**On the choice of biaxial strain in the (100) plane that gives Hf2TiCrN4 (P2/m) a desired density**

For Hf2TiCrN4 (P2/m), the aim is to find the biaxial strain in the (100) plane at which the density comes to 9.86 g/cm³ within 0.03 g/cm³. Calculations with MACE-MPA-0, carried out in MACE 0.3.16, settle the matter. It should be kept in mind that the available settings are restricted to -1.5, 0, +1.5 and +3 %, and no calculation can be performed between or beyond them.

We begin at 0 %, where the calculation gives 10.22 g/cm³. It is known that stretching a crystal usually lowers its density. With the current value too high, this fixes the side on which the search must continue, and the run with +1.5 % returned 10.03 g/cm³. Taking the last two results as lying on a straight line gives an estimate of about +2.8 % for the target. The closest setting available is +3 %, where the calculation gives 9.84 g/cm³. The result falls within the tolerance of the target, and the search is complete after three runs.